For BaCaTi2O6 (I-42m), the biaxial strain in the (100) plane is varied until the band gap is 3.227 eV within 0.008 eV. Each run is an HSE03 calculation in the unnamed code. Structures were relaxed beforehand with PBEsol. The settings open to us are limited to 0, +1.2, +2.4 and +3.6 %.

First run at +1.2 % gives 3.244 eV. That is too high, and one run does not show which way to go, so a second run is made at 0 %. It gives 3.279 eV.

The last step went the wrong way, so the next run is at +3.6 %, on the other side. It gives 3.119 eV. The target lies between the results at +1.2 % and +3.6 %, so the next run is at +2.4 %, between them. It gives 3.203 eV. Neither +1.2 % nor +2.4 % is within the tolerance, although 3.227 eV falls between their results and no available setting lies between them. Best: +1.2 %, 3.244 eV. Interpolating linearly gives about +1.7 %.